Selecting a crystal from films with (11-20) faces by its electron affinity

The question in this part is which of 10 films with (11-20) faces has an electron affinity of 4.2 eV, within 0.1 eV, where the electron affinity is calculated for one candidate at a time with PBE in GPAW. Before these calculations, the structures of the crystals had been relaxed with a different method, PBEsol.

The band gap of each candidate is already known from earlier calculations and is listed in the table below.

```
candidate        crystal structure                   film  band gap (eV)
GaInSbP(11-20)                P3m1                  6.3 Å          0.278
Si2GeSn(11-20)                P3m1        4.0 Å, H-capped          2.649
GaAlP2(11-20)                  R3m                  7.7 Å          1.334
Cd3TeSe2(11-20)               P3m1                  4.4 Å          2.148
Si(11-20)                 P6_3/mmc       15.3 Å, H-capped          0.898
GaInAs2(11-20)                P3m1                  4.1 Å          1.724
AlIn2As3(11-20)               P3m1                  6.3 Å          0.440
NaTlF2(11-20)                 R-3m                  7.0 Å          3.108
Ga2SbAs(11-20)                 R3m                 10.4 Å          0.506
CdZnS2(11-20)                    –  8 Å, S at the surface          2.205
```

The choice of candidates was guided by earlier results for films with (11-20) faces, which show that those with a larger band gap mostly have a smaller electron affinity.

The first calculation was done for Si(11-20), and the result is 3.6 eV. The result is too low, which points to a smaller band gap. The next candidate is therefore GaInSbP(11-20), with a band gap of 0.278 eV, and it gives 4.6 eV. According to a straight line through the last two results, a band gap of about 0.526 eV should meet the target. The closest of the remaining crystals is Ga2SbAs(11-20), with 0.506 eV, which gives 4.2 eV. Since this result lies within the tolerance, this crystal is the one being looked for, and the search was complete after three runs.